For Li2O (antifluorite), the question is which shear strain between [001] and [110] brings the maximum zone-centre phonon frequency without LO shift to 538.1 cm⁻¹, within 0.6 cm⁻¹. Runs with PBEsol in the unnamed plane-wave code settle it. Calculations are available only at the following settings: 0, +2.25, +4.5 and +6.75 %.

We begin at 0 % and obtain 535.1 cm⁻¹. Because the opening run used a setting at the end of the range and fell short, every remaining candidate lies on a single side of it. We take +2.25 % next and obtain 538.2 cm⁻¹. That is within the tolerance, and the search stops here.